With r2SCAN+D3(BJ) in VASP, the minimum direct gap of 10 crystals of space group R-3m is calculated in turn to find one within 0.2 eV of 2.1 eV.

Each candidate comes with a known mean atomic mass, listed below.

```
candidate	mean atomic mass (u)
KLaO2	53
LiAlO2	16
P2Te2S	70
CsNaF2	48
KNaF2	25
RbNaF2	37
K2BrCl	48
CdCl2	61
Cs2O	94
Al4C3	21
```

For crystals of space group R-3m, earlier results link a higher mean atomic mass to lower values of minimum direct gap in most cases, which guides the choice of candidate. First comes CdCl2, which gives 4.3 eV. The value is too high, so Cs2O is tried next for its higher mean atomic mass of 94 u. It gives 2.1 eV. That meets the target of 2.1 eV, and the search stops after two runs.